The biaxial strain in the (0001) plane at which Hf2SiC (R-3m) has a mean nearest-neighbour distance of 2.4217 Å (tolerance 0.0010 Å) is determined from a series of PBE calculations with VASP 6.6.1. Calculations are available only at -2, -1, 0, +1 and +2 %.

The first run, at 0 %, gives 2.4142 Å. It is known that stretching a crystal usually moves its atoms apart. As the value so far is too low, the search continued with +1 %. The result was 2.4218 Å. This satisfies the tolerance for the target value 2.4217 Å, and the search ends after two runs. Interpolation between the runs puts the exact value of 2.4217 Å at about +0.99 %.